Setting the volume per atom of ScNbO4 (P-4m2) by varying the pressure

The task is to find the pressure that brings the volume per atom of ScNbO4 (P-4m2) to 10.058 Å³, within 0.020 Å³. Each run is a calculation with PBEsol in GPAW 26.7.0. Calculations are available only at the following settings: 0, 3, 6 and 9 GPa.

A first calculation at 0 GPa yields 10.362 Å³. So far the result is too high. It is known that pressure lowers the volume per atom. The search therefore moves to 6 GPa. The value there is 10.055 Å³. This lies within the tolerance of the target, so the search ends. By interpolation, the setting for exactly 10.058 Å³ is about 5.94 GPa.